The question is at which biaxial strain in the (001) plane the volume per atom of GaAs (zinc blende) comes to 22.2 Å³ to within 0.1 Å³. It is answered by calculations with Tersoff in LAMMPS. The available settings are limited to -1.2, 0, +1.2 and +2.4 %, and each run uses one of these.

First setting: +2.4 %. Result: 23.2 Å³. At this stage the result is too high, and stretching a crystal usually gives it more volume. Setting 0 % is therefore run next. It gives 22.6 Å³. Estimate (straight line through the last two runs): about -1.6 %. Next run at -1.2 %, nearest available. Result: 22.2 Å³. This is within the tolerance, and the search ends.